Using the unnamed code with r2SCAN, we change the biaxial strain in the (0001) plane for BaMo6S8 (R-3) until its density lies within 0.007 g/cm³ of 5.406 g/cm³. Calculations are limited to the settings -1.5, -1, -0.5 and 0 %.

A first calculation at 0 % yields 5.363 g/cm³.
So far the result is too low, and stretching a crystal usually lowers its density. The search therefore moves to −0.5 % and obtains 5.408 g/cm³.
The result is close enough to 5.406 g/cm³, and the search ends here.
For exactly 5.406 g/cm³, interpolation between the runs suggests about −0.478 %.